The target is a longitudinal speed of sound of 3.25 km/s for Cd4HgTe5 (Imm2), with a tolerance of 0.01 km/s. The share of Te replaced by Se is varied between runs, each calculated with PET-OMat-S+D3(BJ) in UPET 0.3.1. At settings other than 40, 60, 80 and 100 %, no runs could be done.

Starting at 100 %, one obtains 3.35 km/s.

At the outermost setting the first result exceeds the target. The remaining candidates all lie on one side of it, so 80 % follows, with the result 3.26 km/s.

Since this value satisfies the tolerance, the search terminates after two runs.